## Finding the pressure at which SnSb (P6/mmm) has the desired lattice parameter c

The aim is to find the pressure at which the lattice parameter c of SnSb (P6/mmm) comes to 5.9578 Å, within 0.0100 Å. Calculations with r2SCAN in VASP are used for this. The available settings are limited to 0, 1.5, 3 and 6 GPa, and no runs can be made at other values.

The search begins at 0 GPa, with a result of 6.1606 Å.
The value obtained is too high. Physically, pressure usually shortens the lattice parameters. The search accordingly proceeds to 3 GPa, with a result of 6.0459 Å.
A linear estimate through the two latest runs gives about 5.3 GPa. The run at the nearest setting, 6 GPa, yields 5.9613 Å.
This agrees with the target of 5.9578 Å within the tolerance. The search stops.